**Searching crystals that contain carbon for a target mean nearest-neighbour distance**

The question is which of 8 crystals that contain carbon has a mean nearest-neighbour distance of 1.914 Å, within 0.004 Å. I calculated candidates one at a time using SOGGA11 in VASP. This table gives the mean atomic mass of each candidate, known before the search.

\begin{tabular}{lrr}
\hline
candidate & structure & mean atomic mass (u) \\
\hline
TaWSiC & R3m & 101.22 \\
TiWSiC & R3m & 67.95 \\
Si2C & I4\_1/amd & 22.73 \\
V2GaC & P6\_3/mmc & 45.90 \\
HfWSiC & R3m & 100.61 \\
ZrWSiC & R3m & 78.79 \\
V2SnC & P6\_3/mmc & 58.15 \\
V2GeC & P6\_3/mmc & 46.63 \\
\hline
\end{tabular}

The choice follows a trend seen earlier among crystals that contain carbon, where a higher mean atomic mass mostly goes with a larger mean nearest-neighbour distance.

For V2GeC, the first one I calculated, the mean nearest-neighbour distance is 2.217 Å. That is too high, so next is a crystal with a lower mean atomic mass: Si2C, with 22.73 u. It gives 1.915 Å. This crystal is the match, and the search is finished after two runs.